The target is a mean nearest-neighbour distance of 2.0204 Å for CuGeO2 (P4/nmm), within 0.0020 Å. The setting to vary is pressure. Each run uses PBE in VASP. The settings at which a calculation may be performed are restricted to 0, 2.5, 5 and 7.5 GPa.

The first result is 2.0434 Å. It comes from the run at 0 GPa.

So far the result was too high. It is known that pressure usually brings the atoms closer together. That pointed to 2.5 GPa as the next setting. The run gave 2.0322 Å.

The last two runs give a straight line. That line hits the target at roughly 5.1 GPa. So the next run is at 5 GPa. It yields 2.0216 Å.

This is within the tolerance. The search ends here.